A band gap of 1.12 eV, within 0.01 eV, was sought for Al4C3 (R-3m) by varying the shear strain between [1-100] and [11-20]. All runs were performed with PBEsol in SIESTA 5.4.2. The crystal structures had previously been relaxed with HSE06. Only the values 0, +1.2, +2.4 and +3.6 % can be sampled in the calculations.

Initially, a value of 0.91 eV was obtained at +3.6 %.

With the first run placed at the end of the range and its value found to be too low, the settings on one side were excluded. The calculation at +1.2 % followed and gave 1.12 eV.

With this, the target was reached to within the tolerance after two runs in total.